Target: a lattice parameter c of 10.1736 Å (tolerance 0.0050 Å) for HfO2 (Pbca), adjusted through the share of Hf replaced by Zr. Method: PBEsol, VASP 6.6.1. The computed settings are restricted to 0, 25, 50, 87.5 and 100 %.

At 87.5 %, the first calculation yields 10.1607 Å. The value is too low. To determine the direction of change, a second run at 100 % was made, which gives 10.1741 Å. The result agrees with the target of 10.1736 Å within the tolerance, so no further runs were made.